# Finding the biaxial strain in the (111) plane that gives Ge3N4 (I-43d) a chosen in-plane stress

At what biaxial strain in the (111) plane does the in-plane stress of Ge3N4 (I-43d) reach −6.572 GPa, within 0.700 GPa? Calculations with PBEsol in VASP 6.6.1 answer this. Only -1.5, -0.75, +0.75 and +1.5 % are open to calculation.

At +1.5 %, the result is 6.351 GPa. Current value: too high. Because more stretching needs more tensile stress, we move to +0.75 %. Result: 3.231 GPa. A straight line through the last two runs reaches the target near −1.61 %. The nearest available setting is −1.5 %, which gives −6.877 GPa. Close enough to the target of −6.572 GPa. The search ends after three runs.